Sought: the shear strain between [110] and [001] that gives PbTe (rock salt) a band gap of 0.564 eV, within 0.010 eV. All runs were made with PBEsol in VASP 6.6.1. No settings other than 0, +1.2, +2.4 and +3.6 % were considered in the calculations.

At 0 %, the first run yields 0.650 eV. The extreme setting used first gave too high a value. Consequently, only the settings on one side were left to be tried, and the run with +2.4 % followed, yielding 0.483 eV. A straight line through the last two runs reaches the target at about +1.2 %. The nearest available setting is +1.2 %, which gives 0.568 eV. This value lies within the tolerance, so the search was concluded after three runs.